The aim is to find, among 12 crystals that contain titanium, a crystal whose volume per atom is 18.2 Å³ to within 0.8 Å³. The volume per atom was computed with PBE in the unnamed plane-wave code, one candidate at a time. The following table gives the known mean atomic mass of each candidate.

```
candidate    structure  mean atomic mass (u)
TiMoSi6         P4/mmm                  39.0
TiGe2As2        P6/mmm                  68.6
TiTe2           rutile                 101.0
TiH6            P6/mmm                   7.7
TiB4            P6/mmm                  18.2
Ti2SnS        P6_3/mmc                  61.6
Ti2B3            Pm-3m                  25.6
Ti3W2         P6_3/mmc                 102.3
Mg2Ti3O3         Pm-3m                  30.0
BaTiO3            Cmmm                  46.6
TiP        zinc blende                  39.4
KTiNi4          P4/mmm                  53.6
```

For crystals that contain titanium, earlier results indicate that the volume per atom is mostly larger where the mean atomic mass is higher. The choice of candidates follows this trend.

Starting with TiMoSi6, we obtain a volume per atom of 14.2 Å³. The value lies below the target. A crystal with a higher mean atomic mass is therefore next: KTiNi4, whose mean atomic mass is 53.6 u. It gives 17.9 Å³. That matches the target of 18.2 Å³, so this is the crystal sought, found after two runs.